At which biaxial strain in the (001) plane does the mean nearest-neighbour distance of AlAgSe2 (I-42d) reach 2.459 Å, within 0.001 Å? We answer this with PBEsol calculations in Quantum ESPRESSO. We can run the calculation at -1, -0.5, 0, +0.5 and +1 %, but not at any other setting.

We start at 0 % and obtain 2.455 Å. The value so far is too low. Since stretching a crystal usually moves its atoms apart, the next run moves to +0.5 %. It gives 2.457 Å.

Drawing a straight line through the last two points gives about +1.00 %. The nearest setting we can use, +1 %, yields 2.459 Å. This is within the tolerance, so the search stops here.